NbCl4 (C2/m): density as controlled by share of Cl replaced by Br

The aim is to find the share of Cl replaced by Br at which NbCl4 (C2/m) has a density of 4.33 g/cm³ (tolerance 0.07 g/cm³). Calculations were run with PET-MAD-S 1.6+D3(BJ) in UPET. The available settings are limited to 0, 37.5, 62.5, 87.5 and 100 %.

The first run, at 37.5 %, gives 3.81 g/cm³. The value is below the target. With only one point the direction is unclear, so 62.5 % is tried next, giving 4.18 g/cm³. The last step went in the right direction but not far enough, so the next run is at 100 %, further on. It gives 4.74 g/cm³. The target falls between 62.5 % and 100 %. A run at 87.5 %, within that range, returns 4.55 g/cm³. Neither 62.5 % nor 87.5 % gives a result within the tolerance, although 4.33 g/cm³ lies between them. Of the two, 62.5 % is nearer, with 4.18 g/cm³. A linear estimate between the two results puts the target at about 73 %.